## Finding the biaxial strain in the (111) plane that gives AlRu (CsCl type) a chosen strain normal to the plane

Using CP2K with PBEsol, we search for the biaxial strain in the (111) plane at which AlRu (CsCl type) reaches a strain normal to the plane of -0.63 %, within 0.08 %. Calculations are available only at the following settings: -1.5, -0.75, +0.75 and +1.5 %.

A first run at +1.5 % yields -0.87 %.

The value so far is too low. Since a crystal that is stretched in a plane usually gets thinner across it, the next setting should lie on the side this indicates, so we try +0.75 %. It gives -0.45 %.

No available setting meets the target. The neighbouring settings +0.75 % and +1.5 % give results on either side of -0.63 %, yet both fall outside the tolerance. The nearest is +0.75 %, with -0.45 %, and linear interpolation between the two places the target at about +1.07 %.